### GaP (zinc blende): setting the Debye temperature by adjusting the share of P replaced by As

The aim was a Debye temperature of 378.61 K for GaP (zinc blende), within 5.00 K, by adjusting the share of P replaced by As. All runs were PET-MAD-S 1.6 calculations in UPET 0.3.1. I should mention that I'm limited to 0, 25, 50, 75 and 100 %, and runs at any other setting aren't possible.

Starting at 100 %, I obtained 323.40 K.

The first run used a setting at one end of the range, and its result was too low. That leaves only the settings on one side, so I tried 50 % next, which gave 363.90 K.

A straight line through the last two runs reaches the target at about 32 %. The nearest available setting is 25 %, which gave 389.07 K.

None of the available settings gets within the tolerance. The target of 378.61 K sits between the results for 25 % and 50 %, adjacent settings, and the better of them is 25 % with 389.07 K. A linear interpolation suggests the target would be reached at about 35 %.